We want the mean nearest-neighbour distance of TiPdSi2 (Pmn2_1) at 2.503 Å, within 0.004 Å, and need the biaxial strain in the (001) plane that gets us there. Method: PET-OMat-S, program: UPET. The available settings are limited to -4.5, -3, -1.5 and 0 %, and the answer must be sought among these.

Run 1 at 0 % gives 2.556 Å. The value so far is too high. Since stretching a crystal usually moves its atoms apart, the next run uses -1.5 %, which gives 2.532 Å. From a straight line through the two latest results, the target should be near -3.3 %. At -3 %, the closest option, the result is 2.503 Å. This falls within the tolerance of the target, and the search ends after three runs.